This section finds the biaxial strain in the (100) plane at which BaSrTiSnO6 (Pmmm) has a mean nearest-neighbour distance of 2.1154 Å, within 0.0020 Å. The runs use LDA in VASP. The available runs are limited to -1.2, 0, +1.2 and +2.4 %.

A first run is made at 0 %. The result is 2.1290 Å. The result so far is too high. Since stretching a crystal usually moves its atoms apart, the next setting is −1.2 %. It gives 2.1167 Å. This is within the tolerance. The search ends here.